Among 12 crystals that contain tin, the aim is to find one with an elastic constant C11 of 69 GPa, within 9 GPa, calculating one candidate at a time with SevenNet-l3i5 in SevenNet 0.13.0.

From earlier calculations, the formation energy is available for every candidate. These values appear in the table that follows.

| candidate | structure | formation energy (eV/atom) |
|---|---|---|
| ZnSn3O4 | Pm-3m | -0.83 |
| GeSn | wurtzite | 0.01 |
| Sr2SnPbO6 | P4/mmm | -1.88 |
| BaHf2SnO6 | P4/mmm | -2.90 |
| Ni3AuSn2 | P6/mmm | -0.13 |
| Sc2CdSnO6 | P-6m2 | -2.21 |
| ZnCdNiSn | P3m1 | -0.07 |
| BaSnO3 | cubic perovskite | -2.18 |
| ZnCdGeSnO6 | R3 | -1.46 |
| GeSnO3 | cubic perovskite | -0.92 |
| Ni2AgSn2 | P3m1 | -0.15 |
| Ni2AgSn | Heusler | -0.06 |

Among crystals that contain tin, a higher formation energy has mostly gone with a lower elastic constant C11 in earlier results, and the choice of candidates follows this. With BaSnO3 as the first candidate, the result is 261 GPa. To bring the value down, the next candidate is GeSn, whose formation energy is higher at 0.01 eV/atom. The result is 75 GPa. Since the result is close enough to the target of 69 GPa, this is the crystal sought, found after two runs.